# Selection of a crystal by minimum direct gap from crystals that contain fluorine

One candidate at a time, G0W0@PBE calculations in VASP 6.6.1 give the minimum direct gap of 13 crystals that contain fluorine, until one reaches 10.487 eV within 0.200 eV. All structures had been relaxed with PBE before these calculations. For all candidates, the mean atomic mass is known beforehand:

| candidate | structure | mean atomic mass (u) |
|---|---|---|
| SrClF | P4/nmm | 47.36 |
| NaBe2BO3F2 | R32 | 15.31 |
| CdF2 | rutile | 50.14 |
| RbF | rock salt | 52.23 |
| K2SiF6 | Fm-3m | 24.47 |
| Rb2GeF6 | P-3m1 | 39.73 |
| Na2TiF6 | P-3m1 | 23.09 |
| AlF3 | R-3c | 20.99 |
| GaTlF4 | I-4m2 | 58.35 |
| KNaGeF6 | F-43m | 27.63 |
| CsF | rock salt | 75.95 |
| CdSnF6 | R-3 | 43.14 |
| BeF2 | P6_222 | 15.67 |

Earlier results for crystals that contain fluorine show that those with a higher mean atomic mass mostly have a smaller minimum direct gap, which guides the choice.

We start with RbF, which gives 8.803 eV. This is too low, so a crystal with a lower mean atomic mass is next: Rb2GeF6, at 39.73 u. It gives 10.034 eV. The result is too low. Next is KNaGeF6, whose mean atomic mass is lower (27.63 u), giving 10.360 eV. This is within tolerance of the target, 10.487 eV, so this crystal is the one sought. The search took three runs.